At what pressure does GaAs (zinc blende) reach a lattice parameter a of 5.560 Å, within 0.010 Å? To find out, I run calculations with PBE in ABINIT. The setup allows runs at 0, 2, 4, 6 and 8 GPa, with no settings in between or beyond these.

First run: at 0 GPa, the value is 5.747 Å.

So far the result is too high. It is known that pressure usually shortens the lattice parameters. That points to 4 GPa as the next setting, and it gives 5.638 Å.

Linearly, the last two runs point to about 6.9 GPa. The run at 6 GPa, as close as the settings allow, gives 5.593 Å.

A linear estimate from the last two points puts the target near 7.5 GPa. I run at 8 GPa, the closest setting, and get 5.553 Å.

This meets the target of 5.560 Å within the tolerance, which ends the search.